We wish to know the biaxial strain in the (0001) plane at which the density of ZnS (P6_3mc) comes to 4.10 g/cm³, give or take 0.01 g/cm³. Calculations with Stillinger-Weber, carried out in LAMMPS, will settle the question. The calculations can be carried out only at the following settings: -4.5, -3, -1.5 and 0 %.

The opening run is made at -4.5 %, and it returns 4.23 g/cm³. Our value is too high at this stage. Since stretching a crystal usually lowers its density, the next setting to try is -3 %, and it gives 4.19 g/cm³.

A linear estimate from the last two runs puts the target at roughly +0.4 %. The nearest setting we can use is 0 %, and there the result is 4.10 g/cm³. This is within the tolerance, so the search stops here.